Calculations with PET-OMat-S in UPET 0.3.1 search 11 crystals with the rock-salt structure that contain tellurium for a shear modulus of 27 GPa, within 1 GPa. One candidate is calculated at a time.

The table lists the candidates with their volume per atom. The values come from earlier calculations.

<table>
<tr><th>candidate</th><th>volume per atom (Å³)</th></tr>
<tr><td>CdTe</td><td>28.868</td></tr>
<tr><td>SnTe</td><td>32.842</td></tr>
<tr><td>PbTe</td><td>35.491</td></tr>
<tr><td>InTe</td><td>31.147</td></tr>
<tr><td>HgTe</td><td>29.068</td></tr>
<tr><td>YTe</td><td>29.315</td></tr>
<tr><td>ScTe</td><td>25.629</td></tr>
<tr><td>BaTe</td><td>44.563</td></tr>
<tr><td>CaTe</td><td>32.762</td></tr>
<tr><td>SrTe</td><td>38.036</td></tr>
<tr><td>GeTe</td><td>27.013</td></tr>
</table>

Earlier results for crystals with the rock-salt structure that contain tellurium suggest a rule. A larger volume per atom mostly comes with a lower shear modulus. Candidates were chosen with this in mind.

HgTe is calculated first. Its shear modulus comes out as 19 GPa.

The result is below the target. So the next candidate has a smaller volume per atom: GeTe, at 27.013 Å³. It gives 29 GPa.

A straight line through the last two results puts the target at a volume per atom of about 27.424 Å³. Of the remaining candidates, CdTe comes nearest, with 28.868 Å³. It gives 20 GPa.

Of the values computed in three runs, the one for GeTe (29 GPa) came closest. By those results and the search rule, the wanted crystal should have a volume per atom between 27.013 Å³ and 28.868 Å³. No untried candidate falls there, so the search ends without a result.